This search looks for the share of Si replaced by Ge that brings the lattice parameter b of HfCo2Si2 (I4/mmm) to 5.344 Å, within 0.006 Å, using HSE06 in the unnamed code. The settings open to us are limited to 0, 25, 50, 75 and 100 %.

At 50 % the result is 5.291 Å. The result lies below the target, so a second run at 0 % is needed to find the direction. It gives 5.229 Å. By a straight line through the last two points, the target lies at about 93 %. The run at 100 %, the closest setting available, gives 5.341 Å. This is within the tolerance, so the search ends.